At which strain along [110] under uniaxial stress does the mean nearest-neighbour distance of W (bcc) come to 2.7085 Å, within 0.0020 Å? We answer this with EAM calculations in LAMMPS 22 Jul 2025. Calculations are available only at -1.5, -1, -0.5 and 0 %.

The first run, at 0 %, gives 2.7193 Å. The value so far is too high. Since stretching a crystal usually moves its atoms apart, the next run used -1 %, which gave 2.7040 Å.

A straight line through the last two runs reaches the target at about -0.71 %. The nearest available setting, -0.5 %, gives 2.7116 Å. Although 2.7085 Å falls between the results for the adjacent settings -1 % and -0.5 %, neither lies within the tolerance. The closest result is 2.7116 Å, from -0.5 %. A linear estimate between the two places the target at about -0.70 %.